We sought the crystal among 13 crystals of space group C2 that contain nitrogen whose minimum direct gap is 3.636 eV, within 0.100 eV. The minimum direct gap was calculated for one candidate at a time with PBEsol in Quantum ESPRESSO. Previous calculations give the volume per atom of all candidates. They are summarised in the table that follows.

\begin{tabular}{lr}
\hline
candidate & volume per atom (Å³) \\
\hline
NaLi2AgH8N4 & 9.70 \\
ZrSi2Ge3N8 & 11.21 \\
Al2GaIn2N5 & 12.42 \\
Al2B3N5 & 7.54 \\
Hf3Si3N8 & 11.59 \\
Si3Ge2SnN8 & 11.01 \\
TaNb3N4 & 10.66 \\
Al4N3F3 & 9.74 \\
Zr3Si3N8 & 11.76 \\
YSc2AlN4 & 11.35 \\
Ga5As3N2 & 17.26 \\
AlBN2 & 8.91 \\
Al2In5N7 & 13.79 \\
\hline
\end{tabular}

The search is guided by a trend seen in earlier results for crystals of space group C2 that contain nitrogen. In these, a larger volume per atom is mostly accompanied by a smaller minimum direct gap.

We started with ZrSi2Ge3N8, which gave 1.764 eV. The last result fell short of the target. We therefore moved to a smaller volume per atom and calculated Al2B3N5 (7.54 Å³), obtaining 3.682 eV. It is therefore the crystal that was looked for. The search required two runs.